Our goal is a crystal with a formation energy of −1.3778 eV/atom, within 0.0500 eV/atom, chosen from 10 crystals that contain niobium. The calculations use PBEsol in Quantum ESPRESSO 7.5, and we run them for one candidate at a time.

Before we begin, it helps to look at the mean nearest-neighbour distance of each candidate. The values come from earlier calculations and are shown below.

| candidate | structure | mean nearest-neighbour distance (Å) |
|---|---|---|
| Ti2NbVS8 | P2/m | 2.362 |
| HfNb3N4 | R-3m | 2.198 |
| NbVN2 | P321 | 1.995 |
| Mg2Nb | Fddd | 2.775 |
| Ta2Nb2CrN5 | P-6m2 | 2.169 |
| Nb2WCN2 | P-6m2 | 2.182 |
| NbVMo | I4mm | 2.665 |
| NbAl3 | I4/mmm | 2.702 |
| Ta2Nb2VN5 | P-6m2 | 2.176 |
| TaNb2C3 | Cmmm | 2.215 |

Earlier results for crystals that contain niobium show that those with a larger mean nearest-neighbour distance mostly have a higher formation energy as well. We can use this to guide our choice among the candidates. The first candidate is Ti2NbVS8. Its formation energy comes out as −1.0859 eV/atom. To bring the value down, a crystal with a smaller mean nearest-neighbour distance is needed. HfNb3N4, with a mean nearest-neighbour distance of 2.198 Å, gives −1.3978 eV/atom. We can stop here: this crystal meets the target of −1.3778 eV/atom.